What pressure brings CoCu2Ag (P4/mmm) to the wanted density

At which pressure does the density of CoCu2Ag (P4/mmm) reach 9.68 g/cm³, within 0.03 g/cm³? Calculations with EAM in LAMMPS answer this. Keep in mind that the crystal can be computed at 0, 2.5, 5 and 7.5 GPa only.

At 0 GPa, the first calculation gives 9.11 g/cm³. The value so far is too low. Since pressure raises the density, the next setting to try is 5 GPa, which gives 9.49 g/cm³.

A linear estimate based on the last two runs gives about 7.5 GPa. Running at the nearest setting, 7.5 GPa, yields 9.67 g/cm³. The search is therefore complete after three runs, with the result within the tolerance.